**Adjusting pressure to reach a set minimum direct gap for LiLaHfTiO6 (F-43m)**

At which pressure does the minimum direct gap of LiLaHfTiO6 (F-43m) come to 2.508 eV, within 0.010 eV? This is determined by calculations with PBE in VASP. No settings other than 0, 2.5, 5 and 10 GPa can be run.

The initial calculation is made at 2.5 GPa and returns 2.444 eV. Too low. With one point the trend is unknown, so 5 GPa is tried next, giving 2.475 eV. A straight line through the last two runs reaches the target at about 7.7 GPa. The nearest available setting, 10 GPa, gives 2.532 eV. The search stops here without a result inside the tolerance. The target, 2.508 eV, falls between the values from the neighbouring settings 5 GPa and 10 GPa. Setting 10 GPa gives the closest value, 2.532 eV. By linear interpolation, the target would be reached at about 7.9 GPa.